Out of 14 crystals of space group Pmmm, one is sought whose bulk modulus equals 40.4 GPa within 6.0 GPa. The bulk modulus is computed candidate by candidate with SevenNet-0 in SevenNet 0.13.0.

For each candidate, earlier calculations provide the mean nearest-neighbour distance. They are summarised below.

```
candidate   mean nearest-neighbour distance (Å)
FeCoPdIr                                  2.614
ScHfGa4                                   2.646
FeCoPtRh                                  2.622
InNiCuPd                                  2.663
MnGaNiRh                                  2.610
Pb4Te3Se                                  3.207
MgTiB4                                    1.975
Hf2TaNbB8                                 2.028
Ti2SiSnO8                                 1.919
Fe2CoNi4Pd                                2.490
BaSrTiSnO6                                2.175
AlCoRh                                    2.505
Mn2ZnAl4Ni                                2.604
HfTiTaNbB8                                1.989
```

Earlier work on crystals of space group Pmmm links the mean nearest-neighbour distance to the bulk modulus inversely. Where the mean nearest-neighbour distance is larger, the bulk modulus mostly falls. This guides the selection. ScHfGa4 is calculated first. The result is 102.9 GPa. The target lies below this value. The next crystal should have a larger mean nearest-neighbour distance, and Pb4Te3Se, at 3.207 Å, is chosen. Its result is 38.8 GPa. This crystal meets the target of 40.4 GPa within the tolerance. Two runs were needed in total.